Calculations with revPBE in the unnamed code were run on 14 crystals that contain aluminium, one at a time, to find one whose formation energy reached -1.81 eV/atom within 0.10 eV/atom. Earlier calculations had given the mean nearest-neighbour distance for every candidate. These values are listed below.

| candidate | mean nearest-neighbour distance (Å) |
|---|---|
| TaAlPb2O6 (Fm-3m) | 2.1399 |
| BaTaAlPbO6 (F-43m) | 2.1602 |
| NbAl2Ni (I-4m2) | 2.7031 |
| NbAlMo (P3m1) | 2.7501 |
| Li3Al2GaO6 (C2/m) | 1.9974 |
| AlRuO3 (cubic perovskite) | 2.0205 |
| ScAlO3 (cubic perovskite) | 1.9854 |
| AlSbO3 (cubic perovskite) | 2.0467 |
| Al3As2P (Cmc2_1) | 2.4295 |
| Li3AlGa2O6 (C2/m) | 2.0176 |
| NbAl2Pt (I-4m2) | 2.7279 |
| Ba2TaAlO6 (Fm-3m) | 2.1806 |
| NbAl2Ir (I-4m2) | 2.7537 |
| NbAl2Co (I-4m2) | 2.7265 |

For crystals that contain aluminium, earlier results showed mean nearest-neighbour distance and formation energy rising together: where the mean nearest-neighbour distance was larger, the formation energy was mostly higher as well. The candidates were chosen accordingly.

A first calculation on NbAlMo gave a formation energy of -0.17 eV/atom. To bring the value down toward the target, a smaller mean nearest-neighbour distance was tried: Ba2TaAlO6, at 2.1806 Å, which gave -2.81 eV/atom. The last two results, joined by a straight line, placed the target near a mean nearest-neighbour distance of 2.3963 Å. The nearest candidate left, Al3As2P at 2.4295 Å, was run next and gave -0.54 eV/atom. The search ended without a match. The results so far and the rule guiding the search indicated that the wanted crystal should have a mean nearest-neighbour distance between 2.1806 Å and 2.4295 Å, but none of the untried candidates fell in that range. The closest result was that of Ba2TaAlO6, at -2.81 eV/atom.